We look for the share of Li replaced by Na at which Li2O (antifluorite) has a band gap of 2.08 eV, within 0.10 eV. All runs use LDA in SIESTA 5.4.2. At present, runs can be done only at 0, 37.5, 50, 75 and 100 %.

We start at 0 % and obtain 4.98 eV.

Result of the first run: too high, at the end of the range of settings. The search therefore continues on the one remaining side, with 50 %, which gives 3.28 eV.

By a straight line through the last two points, the target lies near 85 %. At 75 %, the closest available, the result is 2.63 eV.

A linear estimate from the last two runs puts the target near 96 %. We run at 100 %, the closest available setting, and get 2.12 eV.

The result meets the target of 2.08 eV within tolerance, and the search is complete.